# Thickness of a film with (110) faces needed for a chosen mean nearest-neighbour distance in AlP (zinc blende)

Target: a mean nearest-neighbour distance of 2.3437 Å for AlP (zinc blende), within 0.0030 Å. Setting: thickness of a film with (110) faces. Method: PET-MAD-S 1.6 in UPET 0.3.1. The available settings are limited to 3.9, 7.8, 11.7 and 15.6 Å.

First up is 7.8 Å, giving 2.3307 Å. The result falls short of the target. To see which way to go, a second run at 3.9 Å follows, giving 2.2874 Å. The last step went the wrong way, so the next run is at 11.7 Å, on the other side. It gives 2.3425 Å. That is within tolerance of the target, so the search stops here after three runs.